**Which biaxial strain in the (001) plane gives HfTi2CrN4 (Pmmm) the wanted volume per atom**

This search sought the biaxial strain in the (001) plane giving HfTi2CrN4 (Pmmm) a volume per atom of 9.432 Å³, within 0.030 Å³. All runs used PBEsol with Quantum ESPRESSO 7.5. Runs were possible only at -2, -1, 0, +1 and +2 %.

Run 1 was made at 0 % and gave 9.673 Å³.

It is known that stretching a crystal usually gives it more volume. Because the current value was too high, -2 % was chosen next. It gave 9.414 Å³.

The search stopped at -2 %, where the result of 9.414 Å³ met the target.